Find the share of Hf replaced by Zr at which Hf4Ni7Ge6 (Im-3m) has a volume per atom of 14.81 Å³, within 0.01 Å³. The runs use PBE in VASP. Runs are possible only at 0, 25, 50, 75 and 100 %.

We begin at 0 % and obtain 14.57 Å³. Since the first run sat at the end of the range and came out too low, the search can move in one direction only. Step: 25 %, giving 14.64 Å³. A linear estimate gives about 86 %. The nearest setting that can be run is 75 %. It gives 14.75 Å³. The last step went the right way but not far enough, so the next run is at 100 %, further on. It gives 14.81 Å³. This matches 14.81 Å³ within the tolerance, which ends the search.